## Finding a crystal with a set Young's modulus among crystals that contain titanium

We search 11 crystals that contain titanium for a Young's modulus of 203 GPa within 10 GPa, calculating each candidate separately with PBEsol in the unnamed code. The table below shows the formation energy of each candidate, as found in earlier calculations.

| candidate | formation energy (eV/atom) |
|---|---|
| TiAlWC (P6_3mc) | -0.52 |
| TiNbAl6 (P4/mmm) | -0.42 |
| ZrTi3N4 (Pm-3m) | -1.85 |
| Ti3SeS2 (Cm) | -1.50 |
| TiMoGe (P-62m) | -0.46 |
| ThTiB4 (Cmmm) | -0.73 |
| TiNbCu2 (Pmmm) | 0.00 |
| TiCrSiC3 (P3m1) | 0.13 |
| Ti2GeSnO6 (P4/mmm) | -2.17 |
| TiWN (Pmn2_1) | -0.97 |
| TiNbAl5W (P4/mmm) | -0.23 |

This trend holds for crystals that contain titanium in earlier results: as the formation energy gets higher, the Young's modulus mostly gets lower. It guides which candidate comes next.

The first candidate is TiCrSiC3, with a Young's modulus of 102 GPa. Since the value is too low, we move to a lower formation energy and calculate TiMoGe (-0.46 eV/atom), which yields 178 GPa. A linear estimate from the last two results places the target near a formation energy of -0.65 eV/atom. The closest remaining candidate is ThTiB4, at -0.73 eV/atom, which yields 432 GPa. A straight line through the last two results puts the target at a formation energy of about -0.49 eV/atom. Among the remaining candidates, TiAlWC comes nearest (-0.52 eV/atom), and it gives 325 GPa. The search ends without a match. The results so far and the rule that guides the search indicate that the wanted crystal should have a formation energy between -0.52 eV/atom and -0.46 eV/atom, but no untried candidate falls in that range. The closest result is that of TiMoGe, at 178 GPa.